## Finding the pressure that gives AlRh (CsCl type) a set density

This section looks at the density of AlRh (CsCl type). We look for the pressure where it equals 8.714 g/cm³, within 0.020 g/cm³. All runs use PET-OMAD-S in UPET. The runs are limited to 0, 3, 6 and 12 GPa.

We start at 0 GPa. The result is 8.235 g/cm³.

It is known that pressure raises the density. The current value is too low, so the next setting was 3 GPa. This run gave 8.362 g/cm³.

The last two runs give a linear estimate of about 11.3 GPa. The nearest available setting is 12 GPa. It gives 8.706 g/cm³.

This result is within the tolerance. The search took three runs in total.